Which of 9 crystals of space group I-4 that contain tellurium has a formation energy of 0.051 eV/atom, within 0.010 eV/atom? The formation energy is calculated for one candidate at a time with AM05 in SIESTA. Earlier calculations give the following volumes per atom for the candidates.

```
candidate,volume per atom (Å³)
GaCuBTe4,25.93
Al2InAgTe4,30.73
ZnIn2Te4,33.16
NaAl2AgTe4,32.46
In2CdTe4,35.00
LiAl2AgTe4,30.42
Al2CuAgTe4,29.12
MgIn2Te4,35.20
CaIn2Te4,35.35
```

The choice is guided by earlier results for crystals of space group I-4 that contain tellurium, in which the formation energy is mostly lower where the volume per atom is larger.

1. For Al2InAgTe4, the first candidate, the formation energy comes out as -0.185 eV/atom.
2. Too low, so the search turns to a smaller volume per atom, choosing GaCuBTe4 (25.93 Å³), which gives 0.046 eV/atom.

The search ends here, as this crystal fulfils the requirement.